This search looks for the biaxial strain in the (001) plane at which LaCo2Ge2 (I4/mmm) has a mean nearest-neighbour distance of 2.5171 Å, within 0.0020 Å. Each run uses PBE in VASP. Runs are available only at -2.25, -1.5, -0.75 and 0 %.

At 0 %, the first run gives 2.5280 Å. So far the result is too high. Because stretching a crystal usually moves its atoms apart, the search moved to −1.5 %. That run gave 2.5123 Å. A linear estimate from the last two runs puts the target near −1.04 %. The closest setting is −0.75 %, which gives 2.5200 Å. The settings −1.5 % and −0.75 % are neighbours. The target of 2.5171 Å lies between their results. Neither result is within the tolerance. The closer one is −0.75 %, with 2.5200 Å. A straight line between the two results reaches the target at about −1.03 %.

Each run described above appears in the table below. The order is the order of computation.

\begin{tabular}{lr}
\hline
strain (\%) & mean nearest-neighbour distance (Å) \\
\hline
0 & 2.5280 \\
-1.5 & 2.5123 \\
-0.75 & 2.5200 \\
\hline
\end{tabular}